We want the share of Sc replaced by Al that brings the refractive index of Sc3BiO6 (R3) to 2.344, give or take 0.009. Calculations with PBEsol, run in VASP, are used to find it. Only 0, 33.3, 66.7 and 100 % are on offer as run settings.

The first run, at 100 %, gives 2.194. Value too low on the first run, at the limit of the range. With only one side left to try, 33.3 % is the obvious next step. It returns 2.343. That is within the tolerance of the target, so the search stops here after two runs.